This exercise finds the strain along [001] under uniaxial stress giving WP2 (C2/m) a density of 9.370 g/cm³, within 0.006 g/cm³. All runs are PBEsol calculations in GPAW 26.7.0. Only the settings 0, +1, +2 and +3 % are available for runs.

We start at 0 % and obtain 9.407 g/cm³. It is known that stretching a crystal usually lowers its density. The value so far is too high, so the next run uses +2 %, with a result of 9.331 g/cm³. The linear estimate from the last two runs is about +1.0 %. We use the closest setting, +1 %, and get 9.370 g/cm³. This meets the target of 9.370 g/cm³ within the tolerance, and the search stops.